The task is to find the biaxial strain in the (001) plane at which Si7Ge (P-43m) has a volume per atom of 20.583 Å³, to within 0.030 Å³. Each run uses PBE in CP2K. Runs can only be done at -2.25, -1.5, -0.75 and 0 %. Nothing in between is available.

We start at 0 % and obtain 20.782 Å³. So far the result is too high. It is known that stretching a crystal usually gives it more volume. This points to -0.75 % as the next setting, and it gives 20.583 Å³. The target of 20.583 Å³ is met within the tolerance, and the search finishes after two runs.